# Determination of the share of In replaced by Al at which In8Sb7As (Fmm2) reaches a specified transverse speed of sound

The question addressed here is what share of In replaced by Al gives In8Sb7As (Fmm2) a transverse speed of sound of 2.502 km/s, within 0.030 km/s. It is answered by a sequence of PET-OMAD-S calculations in UPET 0.3.1. Calculations are available only at the following settings: 25, 50, 87.5 and 100 %.

The search begins at 50 %, where the result is 2.159 km/s. The value is too low, and one run alone does not indicate how the setting should change. A second calculation at 87.5 % yields 2.506 km/s. The deviation from the target is within the tolerance, and the search stops here.